Adjusting strain along [110] under uniaxial stress to reach a chosen mean nearest-neighbour distance in CdTe (zinc blende)

Aim of this series: the strain along [110] under uniaxial stress giving CdTe (zinc blende) a mean nearest-neighbour distance of 2.8256 Å within 0.0005 Å, found from runs with PET-OMat-S+D3(BJ) in UPET. The runs were limited to -2.4, -1.2, 0, +1.2 and +2.4 %. No other settings were possible.

The first run, at -2.4 %, gave 2.8172 Å.

Since the value was too low and stretching a crystal usually moves its atoms apart, the setting was moved to 0 %. That run gave 2.8253 Å.

The search ended here, since the result was inside the tolerance. Total: two runs.